Among 9 gallium-doped crystals, one is sought whose maximum gap near the Fermi level equals 0.98 eV to within 0.10 eV. Calculations with PBE in the unnamed plane-wave code are made for a single candidate at a time.

Earlier calculations give the following values of distance to the site's neighbours for the candidates.

| candidate | crystal structure | defect | mean distance to neighbours (Å) |
|---|---|---|---|
| ZnSiN2 | Pna2_1 | Ga-doped, cell of 32 atoms | 1.93 |
| Mg3ZnO4 | P2/m | Ga-doped, cell of 32 atoms | 2.13 |
| In4SiGe3O14 | R-3m | Ga-doped, cell of 44 atoms | 2.00 |
| ZrPtSn | half-Heusler | Ga-doped, cell of 48 atoms | 2.73 |
| BeCdSn2P4 | I-4 | Ga-doped, cell of 32 atoms | 2.40 |
| Mg2SiGeO6 | R3 | Ga-doped, cell of 40 atoms | 2.00 |
| Zn4Cd2Te3S3 | Cm | Ga-doped, cell of 36 atoms | 2.57 |
| ZnCdTe2 | R3m | Ga-doped, cell of 28 atoms | 2.75 |
| HfTiPb2O6 | P4mm | Ga-doped, cell of 30 atoms | 2.62 |

Among gallium-doped crystals, a larger distance to the site's neighbours has mostly gone with a smaller maximum gap near the Fermi level in earlier results. This trend is used to choose which candidate to try.

The search starts with Ga-doped HfTiPb2O6, which gives 1.12 eV. Since the result is above the target, Ga-doped ZrPtSn is chosen next for its larger distance to the site's neighbours of 2.73 Å. Its result is 0.98 eV. This crystal is therefore the one being looked for.